For ZrHfS4 (single layer), which biaxial strain in its plane gives an ionisation energy of 6.333 eV? A result within 0.010 eV counts. We find out with PBEsol in VASP 6.6.1. Only a fixed set of settings can be run: -1, 0, +1 and +2 %.

First run: at +2 %, we get 6.471 eV.

Since the first setting was at the end of the list and gave a value that is too high, the remaining settings all lie on one side. We take 0 %. The result is 6.330 eV. Good, that is within the tolerance. No more runs are needed.